# Finding the biaxial strain in the (0001) plane that gives VCrO3 (R32) the wanted in-plane stress

At which biaxial strain in the (0001) plane does the in-plane stress of VCrO3 (R32) reach -2.62 GPa, within 0.50 GPa? To answer this I ran calculations with PBE in VASP 6.6.1. Runs are possible only at the following settings: -2, -1, +1 and +2 %.

The starting point was +2 %, where the result was 4.38 GPa.

It is known that more stretching needs more tensile stress. As the value was too high, the next run used -1 %, and the result was -2.32 GPa. As this is within the tolerance, no further runs were needed. The search took two runs in total.